### The maximum zone-centre phonon frequency without LO shift of MgAl2O4 (R3m) as a function of the biaxial strain in the (0001) plane

We determine, through calculations with PBE in VASP, the biaxial strain in the (0001) plane at which the maximum zone-centre phonon frequency without LO shift of MgAl2O4 (R3m) equals 766 cm⁻¹ within 1 cm⁻¹. Runs were possible at -1.5, -1, -0.5 and 0 % and at no other settings, which limits the question to these points.

A first calculation at 0 % gives 752 cm⁻¹.

With the first run at a limit of the range and its value too low, the search could move in one direction only. It turned next to -1 %, and the result was 766 cm⁻¹. This lies within the tolerance, so the search ends here.